**Finding the share of Hf replaced by Zr at which HfO2 (Pbca) reaches a target lattice parameter b**

At which share of Hf replaced by Zr does the lattice parameter b of HfO2 (Pbca) reach 5.2815 Å, within 0.0040 Å? This section answers the question with PBEsol calculations in VASP 6.6.1. Calculations are available only at 0, 25, 50, 87.5 and 100 %.

At 50 %, the starting point, the value is 5.2717 Å. This is too low, and a single run does not show which direction raises it, so a second run is made at 87.5 %. It gives 5.2902 Å. The neighbouring settings 50 % and 87.5 % give results on either side of 5.2815 Å, both outside the tolerance. No setting in the search satisfies it. The best available is 87.5 %, with 5.2902 Å, while a linear estimate puts the target at about 70 %.